At which strain along [100] under uniaxial stress does the mean nearest-neighbour distance of Y3Sc2InN6 (P2/m) reach 2.315 Å, within 0.001 Å? Calculations with PBEsol in VASP answer this. The available settings are -1.5, -0.75, 0, +0.75 and +1.5 %. Runs at other settings are not possible.

The first run, at 0 %, gives 2.320 Å. The current value is too high. Since stretching a crystal usually moves its atoms apart, the next run uses -1.5 %, which gives 2.311 Å.

From a straight line through the last two results, the target lies near -0.83 %. At -0.75 %, the closest available setting, the result is 2.316 Å. This meets the target 2.315 Å within the tolerance. The search ends here, after three runs.